# A wanted lattice parameter a for Si3Ge4Pb2C (R3m): finding the right pressure

For Si3Ge4Pb2C (R3m), a lattice parameter a of 3.8599 Å is wanted, with a tolerance of 0.0050 Å. The pressure is changed from run to run, and the lattice parameter a is calculated each time with PBEsol in SIESTA. It should be kept in mind that runs are possible at 0, 1.5, 3 and 4.5 GPa and at no other settings.

A value of 3.9232 Å is found in the first run, which is made at 1.5 GPa.

A value that is too high has been obtained. As pressure usually shortens the lattice parameters, the next run is made at 3 GPa. This run yields 3.8914 Å.

The next setting is found with a straight line through the last two runs, which meets the target at about 4.5 GPa. At 4.5 GPa, the nearest setting available, a value of 3.8632 Å is obtained.

This is within the tolerance, so the search is complete.